Question: at what biaxial strain in the (001) plane does the volume per atom of Rb2HgF4 (I4/mmm) reach 20.173 Å³, within 0.030 Å³? I answered this with PET-OMAD-S calculations in UPET. There are no runs outside -2.25, -1.5, -0.75 and 0 %, so intermediate settings cannot be checked.

I began at 0 % and got 20.522 Å³.

Current result: too high. Stretching a crystal usually gives it more volume, so the correction points one way, and −0.75 % is the next run. It gives 20.344 Å³.

The last two runs, joined by a straight line, reach the target at roughly −1.47 %. At −1.5 %, the nearest possible setting, the result is 20.172 Å³.

So −1.5 % is the answer, giving 20.172 Å³ against a target of 20.173 Å³, after three runs.